**Tuning Nb2O5 (Pmmn) to a target uniaxial stress by way of the strain along [001] under uniaxial stress**

Target: a uniaxial stress of −5.52 GPa for Nb2O5 (Pmmn), within 0.50 GPa, to be reached by adjusting the strain along [001] under uniaxial stress. Runs use PBEsol in VASP. We can run at -2, -1, +1 and +2 %, nothing in between.

The first run, at −1 %, gives −2.63 GPa.

Current result too high, and more stretching needs more tensile stress, so the search moves to −2 %. Result: −5.71 GPa. Close enough to −5.52 GPa, and the search stops here.